Fe2Co5Ni (P4/mmm): strain along [001] under uniaxial stress required for a given uniaxial stress

Calculations with PET-OMat-S in UPET 0.3.1 are used to find the strain along [001] under uniaxial stress at which the uniaxial stress of Fe2Co5Ni (P4/mmm) equals 1.244 GPa to within 0.300 GPa. No settings other than -2, -1, +1 and +2 % can be run.

The initial calculation is made at -1 % and returns -1.108 GPa. The result so far is too low, and more stretching needs more tensile stress. On that basis the search continues with +2 %, which returns 2.897 GPa.

The last two runs, joined by a straight line, point to roughly +0.8 %. Run at +1 %: 1.331 GPa. This agrees with the target within tolerance, which ends the search.